Matching a target transverse speed of sound among crystals that contain arsenic

The task is to find, among 8 crystals that contain arsenic, one with a transverse speed of sound of 1.914 km/s ± 0.040 km/s. Candidates are calculated one by one with r2SCAN+SOC in the unnamed code.

The candidates and their known mean atomic mass are as follows:

| candidate | structure | mean atomic mass (u) |
|---|---|---|
| Sr3BiAs | Pm-3m | 109.4 |
| Ga7Sb3As4 | R3 | 82.4 |
| GaInSbAs | R3m | 95.3 |
| Ga4SbAsP2 | R3m | 67.2 |
| In4SbAsP2 | R3m | 89.7 |
| Ga3In2As5 | C2 | 81.3 |
| Al4SbAsP2 | R3m | 45.8 |
| GaInBiAs | R3m | 117.1 |

The candidates are crystals that contain arsenic. In earlier results for such crystals, a higher mean atomic mass mostly went with a lower transverse speed of sound. This rule guides the search.

The first calculation, for Ga3In2As5, gives 2.671 km/s. That is too high. The next candidate has a higher mean atomic mass. It is GaInBiAs, at 117.1 u, and it gives 1.927 km/s. This crystal meets the target of 1.914 km/s. The search stops here.